**AlGa4InP6 (R3): biaxial strain in the (0001) plane required for a specified mean nearest-neighbour distance**

Target: a mean nearest-neighbour distance of 2.3795 Å for AlGa4InP6 (R3), within 0.0020 Å. Setting varied: biaxial strain in the (0001) plane. Each run is calculated with PBEsol in VASP. The set of permitted settings is limited to -2, -1, 0, +1 and +2 %.

The first run, at 0 %, gives 2.3689 Å. It is known that stretching a crystal usually moves its atoms apart. As the value so far is too low, +1 % is the appropriate next setting. It yields 2.3796 Å. The result matches the target 2.3795 Å within the tolerance, so no further runs are needed.